Here we're looking for the biaxial strain in the (0001) plane that gives WS2 (P6_3/mmc) a band gap of 1.146 eV, within 0.009 eV. The calculations are done with r2SCAN+D3(BJ) in VASP 6.6.1. We can only run it at -0.75, 0, +0.75 and +1.5 %, so those are the settings to pick from.

First try: 0 %, which gives 1.124 eV. We're under the target. To see which way things go, we try +0.75 %, and that gives 1.104 eV. A linear estimate based on the last two runs says about -0.82 %. The nearest setting we have is -0.75 %, giving 1.147 eV. This is close enough to 1.146 eV, within the tolerance, so the search is done after three runs.